### Biaxial strain in the (001) plane required for a given band gap in ScAlGaInO6 (Cm)

At what biaxial strain in the (001) plane does the band gap of ScAlGaInO6 (Cm) come to 2.510 eV, within 0.040 eV? Calculations with PBEsol in ABINIT answer this. Results are available solely for -1.2, 0, +1.2 and +2.4 %.

The search starts at 0 %, with 2.786 eV. This is too high, and the direction is not yet known, so a second run is made at +2.4 %, giving 2.398 eV. By a straight line through the two latest runs, the target lies at about +1.7 %, so +1.2 % is next, giving 2.598 eV. The search finds no suitable setting. Results for +1.2 % and +2.4 %, which are neighbours, bracket 2.510 eV without either falling within the tolerance. Interpolating linearly between them gives about +1.7 %, while the closest actual setting is +1.2 %, at 2.598 eV.